Finding the pressure at which YSe (rock salt) has the desired mean nearest-neighbour distance

For YSe (rock salt), the pressure is sought at which the mean nearest-neighbour distance equals 2.8403 Å to within 0.0008 Å. The calculations use PBEsol in ABINIT. Runs can be carried out at the following settings only: 0, 0.5, 1 and 1.5 GPa.

The first run, at 0 GPa, gives 2.8453 Å. As pressure usually brings the atoms closer together, and the present result is too high, the setting 0.5 GPa lies on the appropriate side. Its run gives 2.8400 Å. This value meets the tolerance, and no further runs are needed. For exactly 2.8403 Å, interpolation between the runs gives a setting of about 0.472 GPa.